Calculations at the LDA level in CP2K are used here to find at which pressure the lattice parameter a of KLaO2 (R-3m) equals 3.625 Å, within 0.003 Å. Runs are possible only at the following settings: 0, 2.5, 5 and 7.5 GPa.

At 0 GPa, the first result is 3.671 Å. So far the result is too high. It is known that pressure usually shortens the lattice parameters. Following this, the search moves to 2.5 GPa and obtains 3.646 Å. A straight line through the last two runs reaches the target at about 4.6 GPa. The nearest available setting is 5 GPa, which gives 3.626 Å. With this result inside the tolerance, no further runs are needed.